We want to find the pressure at which Al3In2As3P2 (R3m) has a band gap of 1.06 eV, give or take 0.02 eV. The runs use r2SCAN+D4 in the unnamed plane-wave code. Calculations are possible at 0, 2, 4 and 8 GPa, and at no other settings.

The first run, at 0 GPa, gives 1.25 eV.

With the first run at the end of the range already too high, every remaining candidate lies on one side. The workflow picks 2 GPa and obtains 1.16 eV.

A linear estimate from the last two runs suggests 4.2 GPa. The nearest setting on offer is 4 GPa, and it gives 1.07 eV.

This is within the tolerance of the target, so the search stops here.